Search among crystals of space group C222_1 for a wanted band gap

Here the question is which of 9 crystals of space group C222_1 reaches a band gap of 2.134 eV within 0.090 eV, answered by calculating one candidate at a time with PBEsol in GPAW. The geometries used here come from an earlier relaxation with PBE. Below, the candidates are listed together with their mean atomic mass, which is known beforehand.

| candidate | mean atomic mass (u) |
|---|---|
| BaTiO3 | 46.64 |
| SnSiO4 | 35.13 |
| Ga3Sb2P | 80.61 |
| TiO2 | 26.62 |
| SnO2 | 50.24 |
| SiGeO4 | 27.45 |
| AlGa2P3 | 43.23 |
| AlGaBP3 | 33.41 |
| GeO2 | 34.88 |

Earlier results for crystals of space group C222_1 show that those with a higher mean atomic mass mostly have a smaller band gap. This trend guided the choice of candidates. The search opens with SiGeO4, whose band gap comes out at 4.204 eV. The value lies above the target. The search therefore moves to SnO2, whose mean atomic mass of 50.24 u is higher, and obtains 2.021 eV. From a straight line through the two most recent results, the target corresponds to a mean atomic mass of roughly 49.06 u. The nearest remaining candidate, BaTiO3 (46.64 u), gives 2.154 eV. Hence this crystal is the one being looked for, and no further candidates need to be examined.